## Step by step: choosing the pressure for a wanted mean nearest-neighbour distance in K2GeSnCl6 (P4/mmm)

For K2GeSnCl6 (P4/mmm), we looked for the pressure at which the mean nearest-neighbour distance was 2.742 Å, give or take 0.009 Å. We ran PET-OMAD-S in UPET at one setting after another. We could only run calculations at 0, 2, 4, 6 and 8 GPa, so we limited the search to these settings.

As a starting point we chose 4 GPa. The result was 2.719 Å. At this point the value was too low. We knew that pressure usually brings the atoms closer together, so we chose 2 GPa as the next setting, on the side that this pointed to. It gave 2.763 Å. The search ended without a setting that worked. The target of 2.742 Å lay between the results for 2 GPa and 4 GPa, which were neighbours among the available settings, but neither result was within the tolerance. The closer one was 2 GPa, with 2.763 Å. A straight line between the two results reached the target at about 3.0 GPa.